# The electron affinity of NaSbO3 (R-3) as a function of the thickness of a film with (10-11) faces

At which thickness of a film with (10-11) faces does the electron affinity of NaSbO3 (R-3) reach 3.356 eV, within 0.030 eV? We answer this with a series of PBE0@PBE calculations in GPAW. The calculations start from structures that had already been relaxed with PBE. Runs were possible at 4.5, 9, 13.5 and 18 Å and at no other settings, which limits the question to these points.

The first run, at 13.5 Å, gives 3.881 eV. Since the value is too high and one point gives no direction, we try 18 Å next, which yields 3.909 eV. The direction was wrong, so the next run is placed on the other side, at 9 Å, and gives 3.761 eV. Continuing in the same direction, a run at 4.5 Å gives 3.358 eV, since the last step had not gone far enough. This lies within the tolerance, so the search ends here.